### Search for a target volume per atom among crystals that contain sulfur

Which of 13 crystals that contain sulfur comes to a volume per atom of 26.9 Å³, within 0.4 Å³, was determined through successive PBEsol calculations in SIESTA, one candidate per run. The mean atomic mass of each candidate is already known and is listed in the following table.

```
candidate,mean atomic mass (u)
WS3 (P4/mbm),70
Ti4FeS8 (C2/m),39
MnS2 (Fd-3m),40
VBS4 (I-4),32
AlPS4 (I-4),31
MgZn4PbS6 (R3m),57
In6CS (P-6m2),92
SnS2 (Fd-3m),61
Cu3TeS3Cl (R3m),56
MnCoS2 (P-3m1),44
Zn2CdSe2S (Cm),72
ZnCdHg2S4 (P3m1),88
Na2Ta2S3O3 (R3),55
```

Earlier results for crystals that contain sulfur show that those with a higher mean atomic mass mostly have a larger volume per atom, and this trend guided the choice.

The first candidate is MgZn4PbS6, whose volume per atom comes out as 22.2 Å³. Too low a value calls for a higher mean atomic mass, so Zn2CdSe2S, with 72 u, follows and gives 23.4 Å³. The result lies below the target, and the search moves to a higher mean atomic mass. For ZnCdHg2S4 (88 u) the calculation yields 23.4 Å³. Since the value falls short of the target, the next candidate is In6CS, whose mean atomic mass is higher at 92 u. Its result is 27.2 Å³. This crystal is therefore the one that was sought, and the search ended there.